Goal: a strain normal to the plane of 1.118 % for HfSi2GeSn2N8 (Pm), within 0.100 %, by varying the biaxial strain in the (001) plane. All runs use LDA in the unnamed plane-wave code. Runs are possible only at -1.6, -0.8, +0.8 and +1.6 %.

A first run at +1.6 % yields -1.283 %. So far the value is too low. Given that a crystal that is stretched in a plane usually gets thinner across it, +0.8 % is run next and produces -0.627 %. Drawing a straight line through the last two runs puts the target at about -1.33 %. The run at -1.6 %, nearest to it, gives 1.133 %. That is close enough to 1.118 %, and no further runs are made.

All runs from the steps above are collected here in the order of execution.

```
strain (%)  normal strain (%)
1.6                    -1.283
0.8                    -0.627
-1.6                    1.133
```